Which of 11 crystals that contain germanium has a maximum zone-centre phonon frequency without LO shift of 484.4 cm⁻¹, to within 8.0 cm⁻¹? We calculate the maximum zone-centre phonon frequency without LO shift for one candidate at a time, using PET-OMat-S in UPET. We start from what earlier calculations have already established, namely the mean nearest-neighbour distance of each candidate, given in the table that follows.

| candidate | structure | mean nearest-neighbour distance (Å) |
|---|---|---|
| ZrTa3Si3Ge | Pm | 2.5529 |
| Ir4SiGe | R-3m | 2.4494 |
| GePb2C | P-4m2 | 2.4910 |
| Si5Ge4C5 | Cm | 1.9230 |
| YNi2GeB2 | I4/mmm | 2.1752 |
| HfCo6Si3Ge3 | P-6m2 | 2.3902 |
| Si14GeSn | P-4m2 | 2.3868 |
| HfTi3Si2Ge2 | Pmmm | 2.6377 |
| Ru2SiGe | P2_1/m | 2.4611 |
| LaPt2SiGe | Pmm2 | 2.6461 |
| NbGe3 | I4/mmm | 2.7577 |

Earlier results for crystals that contain germanium show that mean nearest-neighbour distance and maximum zone-centre phonon frequency without LO shift mostly move in opposite directions, so that a larger mean nearest-neighbour distance tends to go with a smaller value of maximum zone-centre phonon frequency without LO shift. We use this to guide the choice among the candidates.

First we calculate HfTi3Si2Ge2 and obtain a maximum zone-centre phonon frequency without LO shift of 334.4 cm⁻¹. This is too low, so we turn to a crystal with a smaller mean nearest-neighbour distance: Ir4SiGe, whose mean nearest-neighbour distance is 2.4494 Å. It gives 374.3 cm⁻¹. A straight line through the last two results puts the target at a mean nearest-neighbour distance of about 1.9298 Å. Of the candidates left, Si5Ge4C5 comes nearest with 1.9230 Å, and it gives 827.9 cm⁻¹. If the last two results are joined by a straight line, the target falls at a mean nearest-neighbour distance of about 2.3216 Å. The remaining candidate closest to this is Si14GeSn, with 2.3868 Å, and we find 485.2 cm⁻¹. With this result the search ends, since the crystal matches the target of 484.4 cm⁻¹.